Finding the biaxial strain in the (0001) plane that gives CdPbTeSe (R3m) a desired mean nearest-neighbour distance

This section seeks the biaxial strain in the (0001) plane at which CdPbTeSe (R3m) attains a mean nearest-neighbour distance of 2.9796 Å, to within 0.0020 Å, using PBEsol as implemented in VASP. Calculations are available only at 0, +1, +2 and +3 %, so the answer can be given only in terms of these settings.

The first setting tried is 0 %, which gives 2.9475 Å. The value obtained so far is too low, and since stretching a crystal usually moves its atoms apart, the next run was placed at +1 %, which gave 2.9583 Å.

Drawing a straight line through the two most recent runs places the target at roughly +3.0 %, so the next run is made at the nearest available setting, +3 %, and gives 2.9808 Å. This lies within the tolerance of the target, and the search therefore ends here.

For reference, the table that follows lists every run discussed so far, arranged in the sequence in which it was performed.

\begin{tabular}{lr}
\hline
strain (\%) & mean nearest-neighbour distance (Å) \\
\hline
0 & 2.9475 \\
1 & 2.9583 \\
3 & 2.9808 \\
\hline
\end{tabular}